Which of the crystals that contain gallium has the wanted minimum direct gap

Among 15 crystals that contain gallium, which one has a minimum direct gap of 2.66 eV, within 0.08 eV? To answer this, we calculate the minimum direct gap with HSE06+D3 in VASP, one candidate after another. The mean nearest-neighbour distance of each candidate is known from earlier calculations. The values are listed below.

\begin{tabular}{lrr}
\hline
candidate & structure & mean nearest-neighbour distance (Å) \\
\hline
Ga2TeSe & P-6m2 & 2.51 \\
Ga2TeSe & P3m1 & 2.51 \\
GaTe & R-3m & 2.55 \\
GaSe & R-3m & 2.45 \\
GaSe & P-6m2 & 2.45 \\
Ga7InTe3Se5 & P3m1 & 2.52 \\
GaHgCl4 & P-1 & 2.24 \\
Ga2SnI6 & R3 & 2.63 \\
Ga8Se5S3 & P3m1 & 2.41 \\
GaBN2 & P-6m2 & 1.68 \\
Ga2Bi2Te3S3 & Pm & 2.63 \\
GaInS3 & Cmc2\_1 & 2.33 \\
Ga2SeS & Cm & 2.38 \\
GaS & P6\_3/mmc & 2.33 \\
GaSe & R3m & 2.45 \\
\hline
\end{tabular}

Among crystals that contain gallium, a larger mean nearest-neighbour distance mostly goes with a smaller minimum direct gap. We use this to guide the search. First, Ga7InTe3Se5 is calculated. Its minimum direct gap is 1.01 eV. The value is too low. A smaller mean nearest-neighbour distance is called for, so GaHgCl4 comes next (2.24 Å). The result is 4.13 eV. Drawing a straight line through the last two points, we expect the target at a mean nearest-neighbour distance of roughly 2.37 Å. We take Ga2SeS (2.38 Å), the nearest remaining. The result is 2.71 eV. The search is complete after three runs. This is the crystal sought.